**Which of the crystals that contain lanthanum has the wanted elastic constant C12**

Here is a search problem. Which of these 13 crystals that contain lanthanum has an elastic constant C12 of 114.3 GPa to within 4.0 GPa? We answer it with the unnamed plane-wave code at the PBEsol level, one candidate after another.

For each candidate, the mean nearest-neighbour distance is known from earlier calculations and is shown in the table.

\begin{tabular}{lrr}
\hline
candidate & structure & mean nearest-neighbour distance (Å) \\
\hline
LaFe2As2 & I4/mmm & 2.47 \\
La2CoO4 & I4/mmm & 2.12 \\
La2MnNiO6 & R-3 & 2.01 \\
La2Ag17 & R-3m & 2.81 \\
LaN & rock salt & 2.63 \\
LaScO3 & P-6m2 & 2.21 \\
LaBi & rock salt & 3.28 \\
Ca3La3CdPb & R-3m & 3.48 \\
LaZrN2 & R-3m & 2.36 \\
La2Se3 & P-3m1 & 2.97 \\
CaLa2Se4 & I-42d & 2.98 \\
LaAuPb & P6\_3mc & 2.97 \\
La2Sb & I4/mmm & 3.28 \\
\hline
\end{tabular}

Among crystals that contain lanthanum, a larger mean nearest-neighbour distance has mostly gone with a lower elastic constant C12 in earlier results, which tells us where to look.

As a first try we take La2Ag17. The calculated elastic constant C12 is 83.5 GPa. Being below the target, the result points to a smaller mean nearest-neighbour distance. For LaFe2As2 (mean nearest-neighbour distance 2.47 Å), the calculation gave 87.5 GPa. This is too low, so a crystal with a smaller mean nearest-neighbour distance is chosen next: La2CoO4, with a mean nearest-neighbour distance of 2.12 Å. It gives 113.0 GPa. That matches the target of 114.3 GPa, so the search ends with this crystal.